This part asks at which biaxial strain in the (001) plane the volume per atom of SrSe (rock salt) comes to 30.39 Å³, with a tolerance of 0.20 Å³. To answer this, calculations were run with WC in ABINIT 10.8.3. Only a fixed set of settings is available for the runs, namely -3, -1.5, 0, +1.5 and +3 %.

The search starts at 0 %, where the result is 29.74 Å³. Because stretching a crystal usually gives it more volume, and the value at this point is too low, it makes sense to move to +1.5 %. This run gave 30.51 Å³.

The result is within the tolerance, so the search is complete after two runs. Interpolation between the runs gives about +1.27 % as the setting for exactly 30.39 Å³.